We determine the pressure for which the mean nearest-neighbour distance of SnTe (CsCl type) equals 3.312 Å within 0.007 Å, and we do so by running r2SCAN calculations in GPAW 26.7.0. We can only run the calculations at 0, 2, 4 and 8 GPa.

At 0 GPa, our first run yields 3.355 Å. The current value is too high, and pressure usually brings the atoms closer together. The next setting is therefore 2 GPa. It returns 3.308 Å. The search stops here, with two runs in total, because this value matches 3.312 Å closely enough. By interpolation between the runs, the value of exactly 3.312 Å corresponds to about 1.83 GPa.